### Setting the biaxial strain in the (001) plane for a target Poisson's ratio in GaP (zinc blende)

For GaP (zinc blende), the goal is a Poisson's ratio of 0.253, with a tolerance of 0.002. The setting to vary is the biaxial strain in the (001) plane, and each run is a PBEsol calculation in Quantum ESPRESSO 7.5. The available runs cover -2.4, -1.2, 0, +1.2 and +2.4 % and nothing in between.

We start at 0 % and obtain 0.242.

This falls short of the target, but with only one result the direction is unclear. A second run at +2.4 % gives 0.223.

Drawing a straight line through the last two points puts the target near -1.4 %. The closest setting we can use is -1.2 %, and it yields 0.253.

The value meets the target of 0.253 within the tolerance. The search is complete after three runs.